Goal: find the isotropic strain that brings the shortest interatomic distance of SnO2 (rutile) to 2.085 Å, give or take 0.003 Å. Method: LDA, code: the unnamed code. The setup allows runs at 0, +0.6, +1.2, +1.8, +2.4 and +3 % and at nothing in between.

We start at 0 % and get 2.044 Å. The current result is too low. It helps to recall that stretching the lattice lengthens the bonds. Following that, we moved to +1.8 %, with a result of 2.086 Å.

This is within the tolerance, and the search is complete after two runs. By interpolation between the runs, 2.085 Å exactly corresponds to about +1.757 %.